Runs with MACE-MPA-0 in MACE 0.3.16 are made on 9 crystals that contain magnesium, one candidate at a time, to find one with a maximum zone-centre phonon frequency without LO shift of 186.1 cm⁻¹ to within 20.0 cm⁻¹.

Earlier calculations give the following values of volume per atom for the candidates.

| candidate | structure | volume per atom (Å³) |
|---|---|---|
| Mg2CdSnS4 | P4/mmm | 20.76 |
| CaMgAl4O8 | F-43m | 10.40 |
| MgHfCu2S4 | P-3m1 | 20.96 |
| Mg4TiSnO8 | F-43m | 11.25 |
| MgRuO3 | C2/c | 11.82 |
| ErMg | CsCl type | 26.66 |
| MgMnSeS | R3m | 19.46 |
| Mg2AsBr | R-3m | 23.42 |
| Mg3HgSeS3 | P3m1 | 25.22 |

As a guide: in earlier results for crystals that contain magnesium, a larger volume per atom usually came with a lower maximum zone-centre phonon frequency without LO shift.

A first run on MgMnSeS returns a maximum zone-centre phonon frequency without LO shift of 251.4 cm⁻¹. Since that is too high, MgHfCu2S4 is run next for its larger volume per atom (20.96 Å³). It gives 458.9 cm⁻¹. MgHfCu2S4 went the wrong way, contrary to the rule of thumb. Clearly volume per atom does not settle the matter on its own, and we carry on. As the result is above the target, the next candidate should have a larger volume per atom. ErMg, at 26.66 Å³, comes out at 198.3 cm⁻¹. That is the one. Three runs in all.